For Zr2HfN3 (I4/mmm), runs with PBEsol in VASP were used to locate the strain along [001] under uniaxial stress that gives a volume per atom of 11.651 Å³ ± 0.010 Å³. The search is restricted to the computed settings, namely -1.6, -0.8, 0, +0.8 and +1.6 %.

The first run, at -0.8 %, gives 11.588 Å³. As stretching a crystal usually gives it more volume, and the value obtained so far was too low, the search continued with +0.8 %. The result was 11.714 Å³. A straight line through the last two runs reaches the target at about 0.00 %. The nearest available setting is 0 %, which gives 11.651 Å³. This is within the tolerance, and the search ends here.